# Step by step: setting the mean nearest-neighbour distance of ScAlMgO4 (R3m) with the pressure

For ScAlMgO4 (R3m), we want to find the pressure at which the mean nearest-neighbour distance comes to 1.9166 Å, within 0.0020 Å. We answer this with calculations using rigid-ion Morse in LAMMPS. We cannot choose any setting we like here. The only ones we can run are 0, 2, 4 and 8 GPa.

We begin at 4 GPa. This first run gives 1.9209 Å. At this point the result is too high. Here a basic fact helps us: pressure usually brings the atoms closer together. Following it, we choose 8 GPa for the next run and obtain 1.9088 Å. The search ends without a matching setting. The target of 1.9166 Å lies between the results for 4 GPa and 8 GPa, which are neighbouring settings, but neither result is within the tolerance. The closer of the two is 4 GPa, with 1.9209 Å. A straight line between the two results would reach the target at about 5.4 GPa.